Which of 12 crystals that contain strontium has a maximum zone-centre phonon frequency without LO shift of 952.34 cm⁻¹, within 20.00 cm⁻¹? We calculate the maximum zone-centre phonon frequency without LO shift one candidate at a time with PBEsol in VASP.

From earlier calculations, the volume per atom is already known for every candidate:

```json
[
  {"candidate": "Sr2NbGaO6", "structure": "Fm-3m", "volume per atom (Å³)": 12.222},
  {"candidate": "Sr3Ta2O8", "structure": "R-3m", "volume per atom (Å³)": 15.576},
  {"candidate": "SrAuH3", "structure": "cubic perovskite", "volume per atom (Å³)": 11.954},
  {"candidate": "SrZrTiSnO6", "structure": "F-43m", "volume per atom (Å³)": 12.917},
  {"candidate": "SrIn3", "structure": "Cu3Au type", "volume per atom (Å³)": 27.071},
  {"candidate": "SrLiIn3P4", "structure": "P-43m", "volume per atom (Å³)": 25.832},
  {"candidate": "SrTi2PbO6", "structure": "Imm2", "volume per atom (Å³)": 12.071},
  {"candidate": "SrTiN2", "structure": "P4/nmm", "volume per atom (Å³)": 14.239},
  {"candidate": "Sr2ZrTiO6", "structure": "P4/mmm", "volume per atom (Å³)": 12.978},
  {"candidate": "SrSi2", "structure": "P4_332", "volume per atom (Å³)": 22.806},
  {"candidate": "Sr2Au2SeSF2", "structure": "P4mm", "volume per atom (Å³)": 18.689},
  {"candidate": "BaSrTi2O6", "structure": "I4mm", "volume per atom (Å³)": 12.323}
]
```

Earlier results for crystals that contain strontium show that those with a larger volume per atom mostly have a lower maximum zone-centre phonon frequency without LO shift, which helps choose where to look next. The first candidate is BaSrTi2O6, and its maximum zone-centre phonon frequency without LO shift comes out as 791.94 cm⁻¹. Too low a value calls for a smaller volume per atom. The candidate SrAuH3, with 11.954 Å³, is calculated next and gives 963.75 cm⁻¹. That fits the target of 952.34 cm⁻¹, so this crystal is the answer.